The question is at which biaxial strain in the (010) plane the in-plane stress of ZrTi2N3 (C2/m) reaches -7.100 GPa, within 0.700 GPa. I answered it with CHGNet 0.3.0 calculations in the chgnet package. For this I'm restricted to runs at -2.4, -1.2, +1.2 and +2.4 %.

First I tried -1.2 %. That gives -3.291 GPa.

So far the value is too high. We know that more stretching needs more tensile stress, so the next setting I tried was -2.4 %. It gave -7.087 GPa.

That meets the target within the tolerance, after two runs.